My question here is simple: what biaxial strain in the (100) plane brings the maximum lasting d-shell moment of Co4Ni (Immm) to 0.75 μB, give or take 0.01 μB? To find out, I ran PBEsol+DMFT calculations in w2dynamics 1.1.5 on the bands of Quantum ESPRESSO 7.5. I used crystal structures that had already been relaxed with PBEsol. The calculations assume a paramagnet at 600 K. I could only run the calculations at -2, -1, 0 and +1 %, so the answer has to come from those settings.

I began with +1 %, which gives 0.84 μB. At the edge of the available range, the first setting gives a value above the target. The search is thus restricted to one side. Setting 0 % is tried next and yields 0.80 μB. Drawing a straight line through the last two results, I expect the target near -1.3 %. I ran the closest available setting, -1 %, and got 0.76 μB. That is close enough to the target of 0.75 μB, so the search ends after three runs.